Target surface energy for NiSi (P2_13): a scan over thickness of a film with (001) faces

This search looks for the thickness of a film with (001) faces that brings the surface energy of NiSi (P2_13) to 1.03 J/m². A deviation of up to 0.01 J/m² is accepted. All runs use r2SCAN in VASP. Runs were possible only at the settings 4.5, 6.7, 8.9 and 11.2 Å.

We begin at 11.2 Å. The result is 0.89 J/m². Since the first setting lies at one end of the range, a result that is too low leaves only one side open. The search moves to 6.7 Å. This run gives 0.96 J/m².

The direction was right, but the step was too small. A run at 4.5 Å goes further and yields 1.03 J/m². The result is within the tolerance. No further runs are needed.